**Finding a target formation energy among crystals that contain zinc**

Which of these 14 crystals that contain zinc reaches a formation energy of -0.41 eV/atom within 0.09 eV/atom? Running them in turn with r2SCAN in VASP.

Each candidate already has a calculated mean nearest-neighbour distance. The values are below.

| candidate | structure | mean nearest-neighbour distance (Å) |
|---|---|---|
| MgZnSeS | P4/mmm | 2.615 |
| MgZnO2 | Cmmm | 1.946 |
| Zn2TeSe | R3m | 2.504 |
| Zn3HgTe3Se | Cm | 2.593 |
| Zn3CdTe2S2 | Cmm2 | 2.470 |
| V3Zn | Cu3Au type | 2.668 |
| Zn3Al2S6 | R3 | 2.262 |
| ZnTe | rock salt | 2.867 |
| Mg3ZnC4N8 | C2 | 1.424 |
| MgZn2HgS4 | P3m1 | 2.386 |
| MgZn | CsCl type | 2.821 |
| MgZn3O4 | Pm | 1.968 |
| SrZnO2 | R-3m | 1.947 |
| ZnCuS4 | P2_1/c | 2.180 |

Earlier results on crystals that contain zinc: mean nearest-neighbour distance and formation energy mostly rise together. A larger mean nearest-neighbour distance usually means a higher formation energy. This guides which candidate to try.

Run 1 is MgZn2HgS4. Its formation energy comes out at -0.92 eV/atom.

Too low a result points to a larger mean nearest-neighbour distance, and V3Zn, at 2.668 Å, is calculated next, yielding 0.03 eV/atom.

From the last two results, a straight line points to a mean nearest-neighbour distance of about 2.537 Å. Ran Zn2TeSe (2.504 Å): -0.68 eV/atom.

Linear estimate: mean nearest-neighbour distance near 2.566 Å. Nearest remaining candidate is Zn3HgTe3Se, at 2.593 Å. Got -0.49 eV/atom.

This is the crystal we were looking for. The search ends.